The question was what share of Si replaced by C brings the lattice parameter c of SiO2 (P3_121) to 5.098 Å, give or take 0.040 Å. I searched for the answer with PBEsol in ABINIT. The settings available to me are 0, 33.3, 66.7 and 100 %, and nothing in between.

I began with 0 %, which gave 5.441 Å. The value from my first run was too high, and that run had used the last setting available in that direction. That left one side only, so I tried 33.3 % and got 5.080 Å. That falls within the tolerance, so I did not need further runs. It took two runs in all.